## Finding the biaxial strain in the (0001) plane that sets the volume per atom of GaAlAs2 (R3m)

At which biaxial strain in the (0001) plane does the volume per atom of GaAlAs2 (R3m) reach 24.137 Å³, within 0.070 Å³? Calculations with PBE in VASP answer this. Runs are possible only at 0, +1.2, +2.4 and +3.6 %.

The calculation at +3.6 % comes first. It gives 24.998 Å³. So far the value is too high. Since stretching a crystal usually gives it more volume, we move to +1.2 %. The result is 24.093 Å³. This is within the tolerance of the target value. We stop here after two runs.